Using PET-OMat-S in UPET, I calculate the minimum optical phonon frequency of one candidate at a time, looking among 12 crystals of space group P3m1 for a value of 17 cm⁻¹ within 3 cm⁻¹. Known bulk moduli from earlier calculations, one per candidate:

\begin{tabular}{lr}
\hline
candidate & bulk modulus (GPa) \\
\hline
GaIn2Sb2P & 43.77 \\
ZrTi3Nb2N6 & 263.92 \\
Nb2CoNi2Si4 & 154.88 \\
Cd5HgTeSe5 & 41.34 \\
HfVWC3 & 285.94 \\
NiPtSi & 164.88 \\
Hf2NbCN2 & 251.31 \\
TiNb3Co8 & 193.11 \\
Cd4Hg2Se5S & 44.66 \\
Zr2Ta3CrN6 & 256.21 \\
NbVN2 & 216.23 \\
Hf4TiNbN6 & 258.12 \\
\hline
\end{tabular}

Earlier results for crystals of space group P3m1 show that those with a higher bulk modulus mostly have a higher minimum optical phonon frequency. I use this to guide the choice.

1. My first run is for ZrTi3Nb2N6. The minimum optical phonon frequency is 92 cm⁻¹.
2. Too high. I pick Cd4Hg2Se5S, with a lower bulk modulus of 44.66 GPa, and get 19 cm⁻¹.

The result is close enough to 17 cm⁻¹. I take this crystal as the answer.